**Screening crystals of space group P3m1 by elastic constant C11**

Which of these 9 crystals of space group P3m1 reaches an elastic constant C11 of 154.12 GPa, within 10.00 GPa? We find out by running PBE in VASP on one candidate after another.

Earlier calculations give us the mean nearest-neighbour distance of every candidate, listed below.

\begin{tabular}{lr}
\hline
candidate & mean nearest-neighbour distance (Å) \\
\hline
Zn2Hg2SeS3 & 2.4474 \\
In2CO & 2.2124 \\
Si3PbC4 & 1.9223 \\
Al2SbAs & 2.5449 \\
MgCd3Se4 & 2.6512 \\
GaAgO2 & 1.9600 \\
AlBPN & 1.7769 \\
MnZnSO & 2.1140 \\
Ga3InN4 & 1.9847 \\
\hline
\end{tabular}

Earlier results for crystals of space group P3m1 show that those with a larger mean nearest-neighbour distance mostly have a lower elastic constant C11. We use this to guide the choice.

First up is Al2SbAs, with an elastic constant C11 of 102.45 GPa. Below the target, so we choose Zn2Hg2SeS3, whose mean nearest-neighbour distance of 2.4474 Å is smaller, and obtain 80.78 GPa. The result for Zn2Hg2SeS3 moved away from the target, against the rule of thumb, so the mean nearest-neighbour distance is not all that counts. We carry on with the search. Since the result is below the target, we pick In2CO, with a smaller mean nearest-neighbour distance of 2.2124 Å. Result: 149.76 GPa. That matches 154.12 GPa within the tolerance, so this crystal is our answer.